# Matching a wanted longitudinal speed of sound within crystals of space group R3m

To find which of 10 crystals of space group R3m reaches a longitudinal speed of sound of 2.7 km/s within 0.2 km/s, the candidates are calculated in turn with PET-OMat-S in UPET.

The following table gives the mean nearest-neighbour distance of the candidates, as obtained in earlier calculations.

| candidate | mean nearest-neighbour distance (Å) |
|---|---|
| Cs2Rb2Au7Sn2 | 2.9931 |
| Cd5Te2S3 | 2.6258 |
| VAlC2 | 1.9089 |
| MgZnTeSe | 2.5651 |
| Ge3C | 2.1394 |
| Zr2Hf3CN4 | 2.2752 |
| VCoNiSi3 | 2.3314 |
| GeSn4Te4S | 2.9721 |
| AlFeAs2O6 | 1.8624 |
| Ga7As5P2 | 2.4424 |

In earlier results for crystals of space group R3m, the longitudinal speed of sound mostly falls as the mean nearest-neighbour distance rises, so that a larger mean nearest-neighbour distance goes with a lower longitudinal speed of sound. The candidates are chosen accordingly.

The first candidate is Ge3C, with a calculated longitudinal speed of sound of 5.1 km/s.

The last result exceeds the target, so Cd5Te2S3 is calculated next, with a larger mean nearest-neighbour distance of 2.6258 Å. It gives 3.5 km/s.

From the last two points, a straight line predicts a mean nearest-neighbour distance of roughly 2.8690 Å. The nearest remaining crystal is GeSn4Te4S, with 2.9721 Å. It yields 2.7 km/s.

This value matches 2.7 km/s within the tolerance, so this crystal is the one that was looked for.